At what biaxial strain in the (10-10) plane does the volume per atom of SrAlGeH (P3m1) come to 20.0 Å³, within a tolerance of 0.1 Å³? Calculations with r2SCAN in GPAW are used to find out. For this question the available runs cover -1, 0, +1 and +2 % only.

A first calculation at -1 % returns 19.2 Å³. The value so far is too low, and since stretching a crystal usually gives it more volume, the next setting to try is 0 %, which gives 19.5 Å³.

Taking a straight line through the previous two runs, the target falls at about +1.7 %, and the closest setting that can be used, +2 %, produces 20.1 Å³. The result lies within the allowed deviation from the target, so the search ends after three runs.